# Targeting a prescribed mean nearest-neighbour distance of GaN (zinc blende) via the pressure

Calculations with PBEsol (Quantum ESPRESSO) are used to find the pressure that brings the mean nearest-neighbour distance of GaN (zinc blende) to 1.945 Å, within 0.001 Å. Calculations are available only at the following settings: 0, 2, 4, 6 and 8 GPa.

An initial run at 0 GPa gives 1.948 Å. The result so far is too high. Given that pressure usually brings the atoms closer together, 4 GPa is chosen next and yields 1.935 Å.

The target lies between the results at 0 GPa and 4 GPa. The intermediate setting 2 GPa gives 1.941 Å. No setting meets the tolerance. The target of 1.945 Å lies between the results for 0 GPa and 2 GPa, which are neighbouring settings, but neither result is close enough. The closest is 0 GPa, at 1.948 Å. Linear interpolation between the two places the target at about 0.9 GPa.